Which of 11 crystals that contain scandium has a transverse speed of sound of 3.417 km/s, within 0.200 km/s? We calculate the transverse speed of sound with PET-OMat-S in UPET, one candidate at a time.

For every candidate, the mean atomic mass is already known. The table lists it.

```
candidate      structure  mean atomic mass (u)
Sc5Al2N7            R-3m                 26.91
Sc3SnN             Pm-3m                 53.52
Sc4FeCo3Rh4         P2/m                 68.68
Ba4Y2ScGaSe10         Cm                 90.64
Sc2HfNbAg4          Pmm2                 99.10
Sc3PbB             Pm-3m                 70.58
Sc5AlN6             P31m                 27.98
YSc2AlN4            C2/m                 32.73
Sc3B5N8               C2                 18.81
Sc4AlN5             I4/m                 27.68
ScS            rock salt                 38.51
```

Earlier results for crystals that contain scandium show that those with a higher mean atomic mass mostly have a lower transverse speed of sound. We can use this to guide our choice. Our first calculation is for Sc2HfNbAg4, with a result of 1.801 km/s. The result is below the target. Following the rule of thumb, we move to a lower mean atomic mass and choose Sc4FeCo3Rh4 (68.68 u), which gives 2.668 km/s. From a linear estimate through the last two points, the target lay near a mean atomic mass of 42.40 u. The nearest candidate left was ScS, with 38.51 u. Its result was 3.332 km/s. The search ends with ScS, at 3.332 km/s. That meets the target, and it needed three runs.